Which share of S replaced by Te brings the volume per atom of HfSiS (P4/nmm) to 18.24 Å³, within 0.20 Å³, can be answered with PBEsol calculations in GPAW, and that is what was done here. The calculations can only be done at 0, 25, 50, 75 and 100 %, not at values in between.

A first calculation at 75 % comes out at 19.95 Å³. The result lies above the target, and a second run at 100 % is needed to see which way the value moves. It comes out at 20.93 Å³. From a straight line through the last two runs, the target should be met at around 31 %. The closest setting is 25 %, and it gives 17.83 Å³. With the target bracketed by 25 % and 75 %, a run at 50 % between them comes out at 18.62 Å³. Both 25 % and 50 % were run, and the target of 18.24 Å³ sits between their results, but neither is close enough to count. Of the two, 50 % is closer at 18.62 Å³. Drawing a straight line between the two results gives an estimate of about 38 %.